AlInO3 (R3m): adjusting biaxial strain in the (0001) plane to reach a required mean nearest-neighbour distance

Problem: determine the biaxial strain in the (0001) plane that gives AlInO3 (R3m) a mean nearest-neighbour distance of 1.9489 Å ± 0.0009 Å. Method: PW91, as run in SIESTA 5.4.2. For this question, the available settings are -2.4, -1.2, 0, +1.2 and +2.4 % only.

A first calculation at 0 % gives 1.9644 Å. So far the value is too high. It is known that stretching a crystal usually moves its atoms apart. The search therefore moves to -2.4 %, with the result 1.9489 Å. This agrees with the target of 1.9489 Å to within the tolerance, which ends the search after two runs.